## Reaching a target minimum direct gap for InAs (zinc blende) by varying the thickness of a film with (110) faces

To find the thickness of a film with (110) faces for which the minimum direct gap of InAs (zinc blende) equals 0.824 eV within 0.020 eV, we run a series of PBE calculations in CP2K. We can run calculations at 4.4, 6.6, 8.7 and 10.9 Å, and at no other settings.

A first calculation at 8.7 Å yields 0.780 eV. The value is below the target. One run alone cannot tell us the direction, so we try 10.9 Å next and obtain 0.560 eV. The last step went the wrong way, so the next run is at 6.6 Å, on the other side. It gives 0.832 eV. This is close enough to the target of 0.824 eV, within the tolerance, and the search ends after three runs.